Fermi velocity of crystals that contain rhodium: screening for a target value

One candidate at a time, PBEsol calculations in VASP 6.6.1 are used to find which of 15 crystals that contain rhodium reaches a Fermi velocity of 2.50 ×10⁵ m/s, to within 0.10 ×10⁵ m/s.

For reference, the volume per atom of each candidate, known from previous calculations, is tabulated here.

```json
[
  {"candidate": "FeRh (CsCl type)", "volume per atom (Å³)": 13.0},
  {"candidate": "TaRh3 (Cu3Au type)", "volume per atom (Å³)": 14.2},
  {"candidate": "CoNi2Rh (Heusler)", "volume per atom (Å³)": 11.5},
  {"candidate": "CoRh (CsCl type)", "volume per atom (Å³)": 12.5},
  {"candidate": "AlRhRu (Pmmm)", "volume per atom (Å³)": 16.3},
  {"candidate": "TiRh (CsCl type)", "volume per atom (Å³)": 14.5},
  {"candidate": "AlRh (R-3m)", "volume per atom (Å³)": 13.8},
  {"candidate": "RhRu (P-3m1)", "volume per atom (Å³)": 13.4},
  {"candidate": "Al2RhIr (P4/mmm)", "volume per atom (Å³)": 13.3},
  {"candidate": "LiPdRhBi (F-43m)", "volume per atom (Å³)": 16.0},
  {"candidate": "MnNiRhGe (F-43m)", "volume per atom (Å³)": 12.7},
  {"candidate": "AlFeNiRh (Pmmm)", "volume per atom (Å³)": 12.3},
  {"candidate": "PtRh (P4/nmm)", "volume per atom (Å³)": 14.3},
  {"candidate": "ThRh3 (Cu3Au type)", "volume per atom (Å³)": 16.9},
  {"candidate": "RhTe (zinc blende)", "volume per atom (Å³)": 24.8}
]
```

Earlier results for crystals that contain rhodium show that those with a larger volume per atom mostly have a higher Fermi velocity. This trend, which holds for crystals that contain rhodium, was used to guide the choice. The first candidate is FeRh. Its Fermi velocity comes out as 3.09 ×10⁵ m/s. To bring the value down, CoNi2Rh is calculated (volume per atom 11.5 Å³, smaller): 1.80 ×10⁵ m/s. Linear estimate: volume per atom about 12.3 Å³. The closest remaining candidate is AlFeNiRh, at 12.3 Å³. Result: 2.52 ×10⁵ m/s. This matches the target within the tolerance, and the search ends with this crystal.